Step by step: choosing the share of Sr replaced by Pb for a wanted lattice parameter c in SrAlGeH (P3m1)

The task was to find the share of Sr replaced by Pb that brought the lattice parameter c of SrAlGeH (P3m1) to 5.1023 Å, within 0.0200 Å. Each run was a PET-MAD-S 1.6 calculation done in UPET 0.3.1. We restricted ourselves to 0, 33.3, 66.7 and 100 %, because no calculations could be carried out at any other setting.

As a starting point we chose 66.7 %. The result was 5.2548 Å. That was too high. To learn which way the value changed, we ran a second calculation at 0 %, which gave 4.9727 Å. Using a linear estimate from the last two runs, we expected the target at about 31 %. The run at 33.3 %, the nearest available setting, gave 5.0988 Å. This was within the tolerance, so the search stopped here.